**The volume per atom of crystals of space group Pnnm and a search for a set value**

The task is to find which of 12 crystals of space group Pnnm has a volume per atom of 17.2 Å³, to within 0.4 Å³. We work through the candidates one by one. The calculations use LDA in VASP. For each candidate, the mean atomic mass is known in advance. The values are listed here.

```
candidate	mean atomic mass (u)
FeS2	40.0
OsS2	84.8
FeHSe2	53.7
RuAs2	83.6
PtSn2	144.2
FeAs2	68.6
RuP2	54.3
CrSb2	98.5
OsP2	84.1
Hf2CN	95.7
SiC	20.0
PtGe2	113.4
```

The choice was guided by earlier results for crystals of space group Pnnm. In that group, those with a higher mean atomic mass mostly have a larger volume per atom. For RuP2, the first candidate, we get 14.2 Å³. The value is too low, so the next crystal needs a higher mean atomic mass. We try RuAs2 (83.6 u) and get 16.3 Å³. A straight line through the last two results puts the target at a mean atomic mass of about 96.2 u. Of the crystals left, Hf2CN comes closest, at 95.7 u. It gives 11.6 Å³. With Hf2CN, we got further from the target. This does not fit the rule of thumb. The mean atomic mass is only part of the story. The search continues. Since the result is too low, we look for a higher mean atomic mass. PtSn2 has 144.2 u. Its result is 22.3 Å³. The last two results give a linear estimate of about 121.1 u for the mean atomic mass. Among those left, PtGe2 is nearest, at 113.4 u. It gives 17.3 Å³. The value is close enough to 17.2 Å³. This crystal is the answer.